The task is to find, among 16 crystals of space group I-42m that contain arsenic, a crystal whose shear modulus is 20 GPa within 1 GPa. The calculations use PET-OMAD-S in UPET 0.3.1. They are done one candidate at a time. The mean nearest-neighbour distance of every candidate is known from earlier calculations. Here they are.

| candidate | mean nearest-neighbour distance (Å) |
|---|---|
| Na4Mg3ZnAs4 | 2.757 |
| AlGa2InAs4 | 2.477 |
| In4SbAs3 | 2.661 |
| Al4SbAs3 | 2.486 |
| Na4MgZn3As4 | 2.733 |
| Al8Bi2SbAs5 | 2.521 |
| Al4Sb3As | 2.551 |
| Al4AsP3 | 2.379 |
| Al4As3P | 2.409 |
| Ga4AsP3 | 2.365 |
| In4SbAs2P | 2.609 |
| In4SbAsP2 | 2.608 |
| Ga4SbAsP2 | 2.423 |
| Al4SbAs2P | 2.434 |
| GaAl3As4 | 2.458 |
| Ga4SbAs3 | 2.478 |

We know something from earlier results. In crystals of space group I-42m that contain arsenic, the shear modulus is mostly lower when the mean nearest-neighbour distance is larger. The search uses this.

We start with Al8Bi2SbAs5. The result is 30 GPa.

Above the target, so we move to a larger mean nearest-neighbour distance. In4SbAs3 (2.661 Å) yields 24 GPa.

Drawing a straight line through the last two results gives about 2.754 Å for the mean nearest-neighbour distance. Of those left, Na4Mg3ZnAs4 (2.757 Å) is nearest: 20 GPa.

This crystal is the one sought. The search took three runs.